AlInAs2 (P-4m2): finding the pressure that gives a chosen c-axis lattice thermal conductivity at 300 K

Using PBEsol in VASP, I searched for the pressure that brings the c-axis lattice thermal conductivity at 300 K of AlInAs2 (P-4m2) to 15.6 W/(m K), within 0.1 W/(m K). The available settings are 0, 0.5, 1 and 2 GPa. No runs are possible between or beyond these values.

At 0 GPa, the first run gave 15.9 W/(m K).
The first run, made at the limit of the available settings, produced a value that was too high. All remaining candidates therefore lay on one side of it, and of these I took 1 GPa, which gave 15.6 W/(m K).
Since this lies within the tolerance, no further runs were needed. The search took two runs in total.